## Screening point defects in crystals that contain oxygen by substitution energy

We now seek, among 11 point defects in crystals that contain oxygen, a crystal with a substitution energy of 4.27 eV, allowing 0.30 eV. The substitution energy is obtained with PBEsol in the unnamed code for one candidate after another.

We begin from the change in volume per atom of the candidates, available from earlier calculations and listed below.

| candidate | crystal structure | defect | change in volume (%) |
|---|---|---|---|
| CaNi4O8 | R-3m | Co-doped, cell of 26 atoms | -1.574 |
| InCu3O2 | R-3m | Ni-doped, cell of 24 atoms | -2.388 |
| NbVIr2O8 | Pmmm | Cl-doped, cell of 24 atoms | 3.932 |
| NiO | R-3m | Rh-doped, cell of 28 atoms | 1.615 |
| ZrSiO4 | I4_1/amd | As-doped, cell of 48 atoms | 3.394 |
| YBi2BrO4 | P4/mmm | I-doped, cell of 32 atoms | 1.687 |
| AlAgO2 | Pna2_1 | Cd-doped, cell of 32 atoms | 2.727 |
| Cu2O | Pn-3m | Mn-doped, cell of 24 atoms | 0.863 |
| NbAlO4 | Pbcn | Sn-doped, cell of 48 atoms | 2.225 |
| Ti2MnFeO6 | R3 | Cu-doped, cell of 40 atoms | -0.203 |
| HfTi2WO8 | Pm | Sc-doped, cell of 48 atoms | 3.081 |

In earlier results for point defects in crystals that contain oxygen, the crystals whose change in volume per atom is larger mostly have a substitution energy that is higher. This trend guides the choice.

The first candidate is Ni-doped InCu3O2, whose substitution energy comes out as 0.06 eV. The value falls short, so we pick Mn-doped Cu2O, whose change in volume per atom is larger at 0.863 %. It yields 0.15 eV. Since the value is too low, the next candidate is As-doped ZrSiO4, with a larger change in volume per atom of 3.394 %. Its result is 9.07 eV. A straight line through the last two points meets the target at a change in volume per atom of about 2.032 %. The nearest candidate left, Sn-doped NbAlO4 with 2.225 %, gives 5.32 eV. A straight line through the last two results puts the target at a change in volume per atom of about 1.898 %. Of the remaining candidates, I-doped YBi2BrO4 comes nearest, at 1.687 %, and it gives 0.51 eV. After five runs, the search stops here with nothing found. Read together with the rule that guided the choice of candidates, the results place the change in volume per atom of the wanted crystal between 1.687 % and 2.225 %. No candidate that remains untried has a change in volume per atom in that interval, and the nearest value obtained was 5.32 eV, for Sn-doped NbAlO4.